**Crystals of space group P3m1: selection by Young's modulus**

Among 13 crystals of space group P3m1, a crystal is sought whose Young's modulus is 102.4 GPa, within 9.0 GPa. Each candidate is calculated in turn with PET-OMAD-S, using UPET.

The table below lists the mean nearest-neighbour distance for each candidate, taken from earlier calculations.

```
candidate,mean nearest-neighbour distance (Å)
GaIn3Sb4,2.76
Tl2Pt4P3I3,2.54
MgPbAs2,2.63
Mg2CuAsP,2.52
HfMoPC,2.30
In3SbP2,2.59
Si5Ge3PbC3,2.07
TaVN2,1.93
Zn3CdO4,1.99
BaSrHgP2,2.88
Ti5NbAl2C4,2.23
Zn2BeS3,2.20
Al2Ga4P3N3,2.06
```

For crystals of space group P3m1, previous results indicate that the Young's modulus is mostly lower where the mean nearest-neighbour distance is larger. Candidates are chosen accordingly. The calculation for Al2Ga4P3N3, the first candidate, gives a Young's modulus of 142.7 GPa. The result exceeds the target, so the search turns to a larger mean nearest-neighbour distance. With Zn2BeS3, whose mean nearest-neighbour distance is 2.20 Å, the value is 101.2 GPa. This lies within the tolerance of the target, and the crystal is the one looked for. The search ends after two runs.